A value of the biaxial strain in the (001) plane is looked for at which the volume per atom of SiO2 (I-42d) lies within 0.030 Å³ of 15.549 Å³. The calculations are done in Quantum ESPRESSO with PBEsol. For this question, the settings at which runs can be carried out are 0, +0.75, +1.5 and +2.25 %, and no others.

The search is started at 0 %, where 15.161 Å³ is obtained.

So far the result is too low. It is known that stretching a crystal usually gives it more volume. Accordingly, +1.5 % is tried next, and 15.537 Å³ is obtained. The difference from the target, 15.549 Å³, is now within the tolerance, so the search can be ended.